This search looks for the biaxial strain in the (100) plane that brings the mean nearest-neighbour distance of YScSi2O7 (C2) to 1.733 Å, with a tolerance of 0.001 Å, using PBEsol calculations run in SIESTA. The calculations are restricted to the following settings: -0.8, 0, +0.8 and +1.6 %.

Starting at -0.8 %, we obtain 1.730 Å.

With the value too low, the choice of the next setting follows from the fact that stretching a crystal usually moves its atoms apart. Accordingly, 0 % is tried next, and it yields 1.733 Å. The search ends here, since 1.733 Å at 0 % lies within the tolerance.